Which pressure brings ScGa2InO6 (P3m1) to the target lattice parameter c?

This part looks for the pressure that gives ScGa2InO6 (P3m1) a lattice parameter c of 12.276 Å, within 0.010 Å. All runs use SevenNet-0 in SevenNet 0.13.0. The workflow supports runs at 0, 2, 4 and 6 GPa and at no other settings.

The first run, at 0 GPa, gives 12.301 Å. With the value too high at this point, the physics helps: pressure usually shortens the lattice parameters. Following that, the next setting is 2 GPa, which gave 12.243 Å. This one does not resolve. The target, 12.276 Å, falls between the results for the neighbouring settings 0 GPa and 2 GPa, and both are outside the tolerance. 0 GPa is the closer of the two, giving 12.301 Å. A straight-line estimate places the target at about 0.9 GPa.